Here, 11 films with (11-20) faces are candidates. One of them should have an ionisation energy of 5.88 eV, within 0.06 eV. The candidates are calculated one by one with WC, using Quantum ESPRESSO. Before these calculations, the structures had been relaxed with r2SCAN. Earlier calculations give the following values of band gap for the candidates.

```
candidate	crystal structure	film	band gap (eV)
SiSn(11-20)	wurtzite	8.4 Å, H-capped	1.444
AlInSbP(11-20)	P3m1	8.5 Å	1.265
SnPb4TeS4(11-20)	R3m	4.2 Å	1.349
ZnCdHgTe3(11-20)	P3m1	9.0 Å	1.152
Cd2HgS3(11-20)	P3m1	8.3 Å	1.232
ZnHgSe2(11-20)	R3m	10.4 Å	0.803
MgGeSb2(11-20)	P3m1	4.4 Å	0.839
MgCdS2(11-20)	P3m1	8.2 Å	2.425
RbBrO3(11-20)	R3m	12.3 Å	4.151
ZnCdTe2(11-20)	P3m1	8.8 Å	1.748
AgHF2(11-20)	R-3m	9.2 Å	1.814
```

Earlier results are available for films with (11-20) faces. They show that those with a larger band gap mostly have a higher ionisation energy, and the candidates are chosen accordingly.

1. For RbBrO3(11-20), taken first, an ionisation energy of 6.61 eV is found.
2. The value is too high. The next candidate, MgCdS2(11-20), has a smaller band gap (2.425 eV). For it, 6.32 eV is obtained.
3. The result is too high. A smaller band gap is therefore sought. ZnCdTe2(11-20) is chosen (1.748 eV), and it gives 5.39 eV.
4. By a linear estimate, a band gap of about 2.105 eV is needed. The closest remaining candidate is AgHF2(11-20) (1.814 eV). The result is 5.86 eV.

With this crystal, the search is complete after four runs.